**Screening of crystals that contain strontium for a chosen mean nearest-neighbour distance**

This search looks through 13 crystals that contain strontium for a mean nearest-neighbour distance of 2.5854 Å, within 0.0300 Å. I ran PET-OMat-S calculations in UPET 0.3.1 for one candidate after another.

I list the candidates with their mean atomic mass, which was available before the search.

```
candidate   structure  mean atomic mass (u)
BaSrZrHfO6      F-43m                 59.07
Sr2CaReS6        I4/m                 59.39
SrZrPI            R3m                 84.18
Sr3Au2            R-3                131.36
BaSrCd4Si4         Cm                 78.69
SrPtGe3          I4mm                100.12
Sr2NiMoO6        I4/m                 42.59
SrSnO3           R-3c                 50.87
SrMgH4         P4/mmm                 19.33
SrRu2As2       I4/mmm                 87.92
Sr2FeOsO6      I4/mmm                 51.73
SrHfCuO4         I4mm                 56.24
SrEuO2         P4/mmm                 67.89
```

I guide the choice by a trend seen in earlier results for crystals that contain strontium: those with a higher mean atomic mass mostly have a larger mean nearest-neighbour distance.

1. I began with BaSrCd4Si4, whose mean nearest-neighbour distance I calculated as 2.7923 Å.
2. The result is above the target. Next came BaSrZrHfO6, with a lower mean atomic mass of 59.07 u, which gave 2.2615 Å.
3. Linear estimate: mean atomic mass of about 71.04 u. Nearest remaining candidate: SrEuO2, 67.89 u. Result: 2.5732 Å.

That matches the target of 2.5854 Å within the tolerance, so this is the crystal I was after.